A worked example: biaxial strain in the (001) plane and the maximum zone-centre phonon frequency without LO shift of Na2MgZnAs2 (P-4m2)

Our question: at what biaxial strain in the (001) plane does the maximum zone-centre phonon frequency without LO shift of Na2MgZnAs2 (P-4m2) reach 314.54 cm⁻¹, within 0.80 cm⁻¹? We answer it with PET-MAD-S 1.6 calculations in UPET. Keep in mind that we cannot pick any setting we like. Runs exist for -2, -1, 0, +1 and +2 % and nothing else.

We begin with a run at 0 %. It returns 312.20 cm⁻¹.
The result lies below the target. One run gives no direction, so we test -1 %. That gives 314.99 cm⁻¹.
This is close enough to the target of 314.54 cm⁻¹. We stop here.
An interpolation between runs puts exactly 314.54 cm⁻¹ at roughly -0.84 %.